Goal: among 11 crystals that contain tin, one with a minimum direct gap of 1.814 eV, within 0.080 eV. The minimum direct gap is calculated per candidate with HSE06@PBE in GPAW. All structures had been relaxed beforehand with rVV10. For guidance we use the mean atomic mass, which is known for all candidates:

\begin{tabular}{lrr}
\hline
candidate & structure & mean atomic mass (u) \\
\hline
SnPbO2 & Cm & 89.5 \\
NbSn2BiO6 & Pmm2 & 63.5 \\
SnS & Pnma & 75.4 \\
MgGe2SnO4 & P4mm & 44.0 \\
SnSO4 & Pnma & 35.8 \\
GeSnTeSe & R3m & 99.5 \\
CdSnO2 & Cmc2\_1 & 65.8 \\
GeSnSb4S8 & C2/m & 66.8 \\
SnSe & Pnma & 98.8 \\
CaSnO2 & P4mm & 47.7 \\
GeSnO2 & Cm & 55.8 \\
\hline
\end{tabular}

Earlier results for crystals that contain tin suggest a rule. Those with a higher mean atomic mass mostly show a smaller minimum direct gap, and this steers the choice.

For SnS, the first candidate, the calculation gives 1.533 eV.

Since the value is below the target, the next choice is CdSnO2, whose mean atomic mass is lower at 65.8 u. The result is 1.825 eV.

The search ends with this crystal, which meets the target after two runs.